### Finding the thickness of a film with (11-20) faces that gives Be3HgSe2S2 (R3m) a target ionisation energy

Here the goal is an ionisation energy of 5.56 eV for Be3HgSe2S2 (R3m), to within 0.05 eV, by adjusting the thickness of a film with (11-20) faces. I did the calculations with PBEsol in VASP. The only settings I can do runs at are 3.6, 5.5, 7.3 and 9.1 Å.

I started at 3.6 Å and got 6.23 eV. With the first run placed at one end of the range of settings and its result too high, all remaining candidates lie on a single side. Among them, 7.3 Å comes next, and it gives 5.58 eV. Since this is within the tolerance, I ended the search here.